The task is to find the pressure at which KSbF6 (P4_2/mcm) has a minimum direct gap of 7.59 eV, within 0.02 eV. For this, calculations are made with HSE06@PBE in GPAW. For the relaxation of the crystal structures, which was done before these calculations, PBEsol had been used. It should be kept in mind that runs are possible at 0, 2.5, 5 and 10 GPa and at no other settings.

The search is started at 0 GPa, where 7.51 eV is obtained. The first run was made at an end of the range, and the value obtained was too low. Only the settings on one side therefore remain, so 5 GPa is tried next. It gives 7.68 eV. If a straight line is drawn through the last two results, the target is reached at about 2.4 GPa. The run is made at the nearest available setting, 2.5 GPa, and gives 7.60 eV. The required accuracy has been reached, and the search is finished with three runs.